We want the volume per atom of LaSb (rock salt) to come to 35.223 Å³, give or take 0.050 Å³, by changing the biaxial strain in the (001) plane. Each run is a calculation with PBEsol in CP2K. Only the following settings are available for runs: 0, +0.5, +1 and +1.5 %.

At +1 %, the starting point, the result is 34.886 Å³. Because stretching a crystal usually gives it more volume, a result that is too low points toward +1.5 %. Running at +1.5 %, we obtain 35.198 Å³. This result is close enough to the target of 35.223 Å³, and we stop here after two runs.